Here is how I searched 11 crystals of space group I4_1/a for a minimum direct gap of 4.4 eV, to within 0.2 eV. Each candidate was calculated separately with r2SCAN in GPAW. For each candidate, the volume per atom is known from calculations done before:

```
candidate,volume per atom (Å³)
Li4PH,14.475
WPbO4,15.002
BiVO4,12.721
BaMoO4,16.816
AgReO4,13.882
HfGeO4,10.354
BaMoSe4,32.598
CaZnF4,12.664
LiAlH4,8.824
NaAlH4,11.108
BaMoS4,28.761
```

I chose with one rule in mind: for crystals of space group I4_1/a, earlier results show the volume per atom and the minimum direct gap mostly move in opposite directions, so a larger volume per atom points to a smaller minimum direct gap.

For CaZnF4, my first calculation, I got 6.0 eV.

That was too high. I tried BaMoO4 next, with a volume per atom of 16.816 Å³, which is larger, and found 4.5 eV.

That makes this the crystal I was after, matching 4.4 eV closely enough.